Finding the biaxial strain in its plane that gives VRhGeSnTe6 (single layer) the band gap we want

Which biaxial strain in its plane gives VRhGeSnTe6 (single layer) a band gap of 1.085 eV, to within 0.010 eV? We find out by calculating with HSE06 in VASP. The structures we start from come out of an earlier relaxation with PBE, not with the method used here. We can only run calculations at 0, +1.2, +2.4 and +4.8 %, so those are the settings we have to work with.

The first run, at 0 %, gives 0.998 eV. Starting at an end of the range, we get a value that is too low. That leaves one direction to search in. +2.4 % comes next and gives 1.161 eV. We take a linear estimate through the last two runs: about +1.3 %. The nearest available setting, +1.2 %, gives 1.089 eV. This one lands close enough to 1.085 eV, inside the tolerance, and the search ends.